### Picking a crystal by mean nearest-neighbour distance from crystals of space group P4/mmm

Aim: find which of 13 crystals of space group P4/mmm reaches a mean nearest-neighbour distance of 2.701 Å, give or take 0.030 Å. Method PET-OMat-S, program UPET 0.3.1, one crystal at a time. I already have the mean atomic mass for each of them:

| candidate | mean atomic mass (u) |
|---|---|
| Ba2ZrMnO6 | 51.68 |
| ScAlAs2 | 55.45 |
| Al2RhMo | 63.21 |
| MnIr | 123.58 |
| NbCo6W | 78.79 |
| La2NbZnO6 | 53.21 |
| Cs2MgPbBr6 | 97.67 |
| BaTi2Sb2S | 84.77 |
| In4NiAu | 119.16 |
| HfVSiC | 67.38 |
| K3BaSe2I | 77.07 |
| Ga2Au | 112.14 |
| Al5Fe3 | 37.81 |

My choice follows earlier results for crystals of space group P4/mmm, in which a higher mean atomic mass mostly came with a larger mean nearest-neighbour distance. First candidate: Ba2ZrMnO6. Its mean nearest-neighbour distance comes out as 2.187 Å. Below target, so I go to BaTi2Sb2S, with a higher mean atomic mass of 84.77 u, and get 2.710 Å. It matches 2.701 Å within the tolerance, so this is the crystal I wanted.